Sought: a crystal among 13 crystals that contain niobium with an elastic constant C33 of 381.8 GPa, to within 10.0 GPa. Calculations use PET-OMAD-S in UPET, one candidate after another. Earlier calculations supply the formation energy for all candidates, which are listed here.

```
candidate           formation energy (eV/atom)
TaNbVC2 (R3m)                          −0.5711
Ta2Nb2BC (P-3m1)                       −0.4720
HfTi2NbN4 (P-6m2)                      −1.7411
TiNbC2 (I4_1/amd)                      −0.8228
Nb4AlRuC2 (P-3m1)                      −0.4797
Nb2SiAs (P6_3/mmc)                     −0.5145
Ta2Nb3C5 (R-3m)                        −0.6565
TaNb2N3 (R32)                          −1.3561
Nb3C2 (P4/mbm)                         −0.3033
NbTe4 (P4/mcc)                         −0.3357
Nb3Al3N8 (R-3m)                        −1.0665
ZrHfNbN3 (P3m1)                        −1.6998
Nb4VC5 (R-3m)                          −0.5835
```

Earlier results for crystals that contain niobium link formation energy and elastic constant C33: where the formation energy is higher, the elastic constant C33 is mostly lower. This rule guides the search. The first calculation, for Nb2SiAs, gives 214.0 GPa. The value falls short, so the next candidate has a lower formation energy: Nb3Al3N8 (−1.0665 eV/atom), giving 461.9 GPa. A linear estimate puts the target near a formation energy of −0.8881 eV/atom, so TiNbC2, the nearest remaining at −0.8228 eV/atom, comes next. The result is 534.1 GPa. Against expectation, the value for TiNbC2 moves off target. Other factors besides formation energy play a part, and the search goes on. Since the value is too high, Nb4VC5 follows, with its higher formation energy of −0.5835 eV/atom. The result is 424.5 GPa. The result is too high. Next is TaNbVC2, whose formation energy is higher at −0.5711 eV/atom, and it gives 391.6 GPa. This crystal meets the target within the tolerance, which ends the search.